How the mean nearest-neighbour distance of MoC (P3m1) depends on biaxial strain in the (0001) plane: status of the search

The question for MoC (P3m1) is at which biaxial strain in the (0001) plane its mean nearest-neighbour distance reaches 1.999 Å, within 0.003 Å. I am answering it with LDA calculations in the unnamed code. For this question I am limited to the settings -1.5, 0, +1.5 and +3 %, and I cannot place runs between them.

I started at +1.5 %, which gives 2.051 Å. The value so far was too high. Since stretching a crystal usually moves its atoms apart, I moved to 0 %, on the side this points to, and obtained 2.027 Å. A straight line through the last two runs reaches the target at about -1.8 %. The nearest available setting is -1.5 %, which gives 1.998 Å. That is close enough to the target of 1.999 Å, and the search ends here.

I have collected every run mentioned above in the following table, in the order in which I made them.

```
strain (%),mean nearest-neighbour distance (Å)
1.5,2.051
0,2.027
-1.5,1.998
```